# Finding the biaxial strain in the (001) plane at which InAlSb2 (P-4m2) has a given maximum zone-centre phonon frequency without LO shift

Exercise: at which biaxial strain in the (001) plane does the maximum zone-centre phonon frequency without LO shift of InAlSb2 (P-4m2) reach 316.8 cm⁻¹, within 0.6 cm⁻¹? We answer this with calculations using PBEsol in GPAW 26.7.0. The runs can be done at -2.25, -1.5, -0.75 and 0 %. No other settings are possible.

We start at 0 %. The result is 308.9 cm⁻¹. Since the first run sits at the end of the range and gives a value that is too low, only one direction is open. We try -1.5 %. This gives 316.6 cm⁻¹. This is within the tolerance, so the search ends.